This part of the data set asks which of 9 crystals of three elements has a density of 4.28 g/cm³, within 0.08 g/cm³. The density is calculated for one candidate at a time with r2SCAN+D4 in the unnamed plane-wave code. The search uses the mean atomic mass of each candidate, already known and given in this table.

```
candidate  structure  mean atomic mass (u)
Mg2Cd3Se5      I-4m2                  78.1
In2SbAs        P-4m2                 106.6
In7As6P          R3m                  91.7
Be4S3O         P-43m                  18.5
Ba2Cu2O3        C2/m                  64.2
CsClO3           R3m                  43.3
Zn4SeS3         P3m1                  54.6
Ga2TeS2       I4_1md                  66.2
AlCuS2      P6_3/mmc                  38.7
```

Among crystals of three elements, earlier results suggest that a higher mean atomic mass mostly goes with a higher density. The search uses this to choose the next candidate.

The first candidate is Be4S3O, and its density comes out as 2.54 g/cm³. Too low, so the next choice is Ga2TeS2, whose mean atomic mass is higher (66.2 u). The result is 4.32 g/cm³. This crystal fits the search, and no further candidates are needed.